Screening crystals of space group P4/mmm that contain selenium for a target density

Calculations with SIESTA at the LDA level were carried out candidate by candidate to find which of 12 crystals of space group P4/mmm that contain selenium has a density of 6.5 g/cm³ within 0.2 g/cm³. Each candidate's mean atomic mass, known in advance, is listed below.

\begin{tabular}{lr}
\hline
candidate & mean atomic mass (u) \\
\hline
Pb2TeSe & 155.24 \\
BaSn2PbSe6 & 105.58 \\
In2TeSe & 109.05 \\
Pb4Te2SeS & 149.38 \\
Hg4Te2SeS & 146.07 \\
MoSeO6 & 33.86 \\
SrSn2PbSe6 & 100.61 \\
CaSn2PbSe6 & 95.85 \\
Sn2TeSe & 111.00 \\
HgCdSe2 & 117.74 \\
Pb2SeS & 131.36 \\
CaMgSe2 & 55.58 \\
\hline
\end{tabular}

For crystals of space group P4/mmm that contain selenium, earlier results indicate that the density is mostly higher where the mean atomic mass is higher. We use this to guide the choice.

1. The first candidate is Hg4Te2SeS, with a calculated density of 10.0 g/cm³.
2. Being too high, this led us to a candidate with a lower mean atomic mass, namely CaSn2PbSe6 (95.85 u), for which the calculation gives 5.6 g/cm³.
3. On a linear estimate, the target should be met at a mean atomic mass near 106.12 u. BaSn2PbSe6, with a mean atomic mass of 105.58 u, is the nearest of the remaining crystals and gives 6.1 g/cm³.
4. On a linear estimate from the two most recent results, the target corresponds to a mean atomic mass near 113.36 u. The closest remaining candidate is Sn2TeSe, at 111.00 u. Its result is 6.4 g/cm³.

With this result, the search has found the crystal it was looking for, after four runs.